This search looks for a formation energy of −0.138 eV/atom, within 0.030 eV/atom, among 13 crystals that contain tungsten. Each candidate is calculated in turn, using PET-OMat-S in UPET.

For each candidate, the mean nearest-neighbour distance is known from earlier calculations. The table shows these values.

| candidate | mean nearest-neighbour distance (Å) |
|---|---|
| W3Si4Ge2 (C2/m) | 2.624 |
| VWN2 (Pmma) | 2.132 |
| Ta4WN5 (P-6m2) | 2.219 |
| CoWAs (P4/nmm) | 2.370 |
| Nb3Co12W (P4/mmm) | 2.540 |
| NbAl6W (Cmmm) | 2.705 |
| ZrV2W3Si3 (Amm2) | 2.530 |
| NbWSi (P-62m) | 2.580 |
| RhW (P4/mmm) | 2.756 |
| AlNiRuW (F-43m) | 2.605 |
| TiTaW (P3m1) | 2.741 |
| Nb2CrWN4 (Amm2) | 2.166 |
| W3MoSi7Ge (Pm) | 2.608 |

Among crystals that contain tungsten, a larger mean nearest-neighbour distance mostly goes with a higher formation energy. Earlier results show this, and the search uses it.

We start with W3MoSi7Ge. It gives −0.310 eV/atom. Below the target, so we move to a larger mean nearest-neighbour distance. NbAl6W has 2.705 Å and gives −0.278 eV/atom. Too low. We pick a candidate with a larger mean nearest-neighbour distance, RhW (2.756 Å). The result is −0.161 eV/atom. This is the one that was looked for. The search stops after three runs.